Here is how I looked for the pressure that brings the maximum atomic spin moment of Mn3Fe3GeSn (P-6m2) to 1.74 μB, within 0.01 μB. All runs used PBEsol in Quantum ESPRESSO 7.5. The setup allows runs at 0, 2.5, 5 and 10 GPa, but not at any other setting.

Starting at 5 GPa, the calculation gave 1.80 μB. Too high, but with only one run I couldn't tell which way to move. A second run at 0 GPa gave 1.88 μB. A straight line through the last two runs reaches the target at about 8.8 GPa. The nearest setting available is 10 GPa, which gave 1.74 μB. This lands close enough to the target of 1.74 μB, and the search ended after three runs.